## Crystals of space group Ama2 that contain oxygen: matching a target density

The task is to find which of 11 crystals of space group Ama2 that contain oxygen has a density of 4.54 g/cm³, within 0.10 g/cm³. The density is calculated for one candidate at a time, with PBE in VASP.

The mean atomic mass needs no calculation here. The known values are listed below.

| candidate | mean atomic mass (u) |
|---|---|
| MgCuO2 | 30 |
| Al2PbO4 | 46 |
| BaTiSnPbO6 | 61 |
| Ga2PbO4 | 59 |
| La2YNbO7 | 52 |
| CaMgO2 | 24 |
| CaCO3 | 20 |
| MgZnO2 | 30 |
| MgSnO2 | 44 |
| MgCoO2 | 29 |
| MgZn2O3 | 34 |

The candidates are crystals of space group Ama2 that contain oxygen. For such crystals of space group Ama2 that contain oxygen, earlier results link a higher mean atomic mass with a higher density in most cases. The choice relies on this link.

The opening candidate is MgZnO2, with a result of 3.94 g/cm³. This lies below the target. The search moves to a higher mean atomic mass. The candidate is MgZn2O3 (34 u), and it gives 3.73 g/cm³. Against the rule of thumb, MgZn2O3 moved the value away from the target. The mean atomic mass does not settle everything. The search carries on. A higher mean atomic mass should raise the result. Candidate Al2PbO4 (46 u) gives 5.23 g/cm³. Linear estimate: the target lies at a mean atomic mass of about 40 u. Among those left, MgSnO2 is closest, with 44 u. It gives 4.59 g/cm³. That is the crystal looked for. No further candidates are needed.